This search uses LDA in SIESTA to find out at which strain along [010] under uniaxial stress the band gap of SiGe5N8 (Pm) comes to 2.50 eV, within 0.01 eV. The geometries come from an earlier relaxation with PBEsol. The available settings are limited to -1, -0.5, 0, +0.5 and +1 %.

Run one is at 0 % and comes out at 2.58 eV.

This is too high, and the right direction is not yet known. At -1 %, the second run gives 2.60 eV.

The last step went the wrong way, so the next run is at +0.5 %, on the other side. It gives 2.54 eV.

A linear estimate from the last two runs points to about +1.50 %. The closest setting we can use is +1 %, and it gives 2.50 eV.

That falls within tolerance, which finishes the search in four runs.